This search goes through 12 films that contain magnesium, calculating the surface energy of each in turn with PBEsol in GPAW 26.7.0, until one reaches 0.58 J/m² within 0.06 J/m².

Listed below is the mean nearest-neighbour distance for each candidate, taken from earlier calculations.

| candidate | crystal structure | film | mean nearest-neighbour distance (Å) |
|---|---|---|---|
| Mg2ZnO3(001) | I4/mmm | 6.3 Å | 2.09 |
| BaMgC2O6(11-20) | R-3m | 5.0 Å | 1.49 |
| MgHfTiO5(100) | C2/m | 10.0 Å | 1.91 |
| MgV2O6(110) | C2/m | 9.8 Å | 1.72 |
| MgCdSe2(11-20) | R-3m | 3.9 Å | 2.53 |
| MgPd3(111) | Cu3Au type | 9.0 Å | 2.74 |
| MgZnSe2(11-20) | P3m1 | 6.1 Å | 2.43 |
| MgPb(100) | Pmma | 10.7 Å | 3.14 |
| MgTa2O6(001) | P4_2/mnm | 9.2 Å | 1.89 |
| MgZnO2(11-20) | R-3m | 4.5 Å | 2.01 |
| CaMgTe2(11-20) | P3m1 | 9.5 Å | 2.81 |
| MgZn3S4(11-20) | P3m1 | 5.7 Å | 2.28 |

Guiding the choice is a trend from earlier results for films that contain magnesium: those with a larger mean nearest-neighbour distance mostly have a lower surface energy.

For MgPb(100), the first candidate, the surface energy is 0.45 J/m².

That is too low, so a crystal with a smaller mean nearest-neighbour distance is next: CaMgTe2(11-20), whose mean nearest-neighbour distance is 2.81 Å. It gives 0.30 J/m².

The result for CaMgTe2(11-20) moved away from the target, against the rule of thumb, so mean nearest-neighbour distance is not all that counts. The search goes on. With the value too low, MgCdSe2(11-20) is tried next for its smaller mean nearest-neighbour distance of 2.53 Å. Result: 0.47 J/m².

From the last two results, a straight line points to a mean nearest-neighbour distance near 2.35 Å. Running MgZn3S4(11-20), at 2.28 Å, gives 0.53 J/m².

That matches the target of 0.58 J/m², so this is the crystal the search was looking for. Total: four runs.